### Screening crystals that contain lutetium by minimum direct gap

Among 14 crystals that contain lutetium, which one reaches a minimum direct gap of 1.3 eV within 0.1 eV? The minimum direct gap is calculated for a single candidate at a time, using RPBE in Quantum ESPRESSO. Before these calculations, the structures were relaxed with a different method, PBE.

Each candidate comes with a known mean atomic mass, as listed below.

| candidate | structure | mean atomic mass (u) |
|---|---|---|
| LuYAl2O6 | R32 | 41.4 |
| LuNbO4 | P-4m2 | 55.3 |
| Lu4S3O3 | Cm | 84.4 |
| Lu2ZrS2N2 | P-6m2 | 76.2 |
| La2LuScO6 | Cm | 59.4 |
| La2LuAlO6 | Cm | 57.6 |
| LuTaO4 | I-4m2 | 70.0 |
| Lu4Te3O3 | Cm | 113.1 |
| LaLuGa2O6 | P4/mmm | 54.9 |
| Lu2GaInO6 | P-6m2 | 63.0 |
| LuAl2BiO6 | R32 | 53.4 |
| La2LuYO6 | Cm | 63.8 |
| BaCaLuAsO6 | F-43m | 52.3 |
| LuGaO3 | C2/m | 58.5 |

Previous results for crystals that contain lutetium point to a simple trend, in which those with a higher mean atomic mass mostly have a smaller minimum direct gap. The choice of candidates follows this trend. We start with LaLuGa2O6, which gives 3.6 eV. The value is too high. Lu2ZrS2N2 has a higher mean atomic mass, namely 76.2 u, so it comes next, giving 1.3 eV. This is the crystal we were looking for, and the search ends here.